**Setting the lattice parameter c of Ni2HgSi (P4/mmm) by varying the pressure**

The task is to find the pressure at which Ni2HgSi (P4/mmm) has a lattice parameter c of 6.449 Å, to within 0.010 Å. Each run uses PBE in GPAW. Runs can only be done at 0, 4, 8, 12 and 16 GPa. Nothing in between is available.

A first run at 0 GPa gives a value of 6.665 Å. We know that pressure usually shortens the lattice parameters. With the value so far too high, the next setting to try is 8 GPa. It gives 6.508 Å. A straight line through the two latest runs crosses the target at about 11.0 GPa. The run at 12 GPa, nearest to this, gives 6.447 Å. This meets the tolerance, which ends the search after three runs.

For reference, the runs are collected here in the order in which they were carried out.

```
pressure (GPa)  c (Å)
0               6.665
8               6.508
12              6.447
```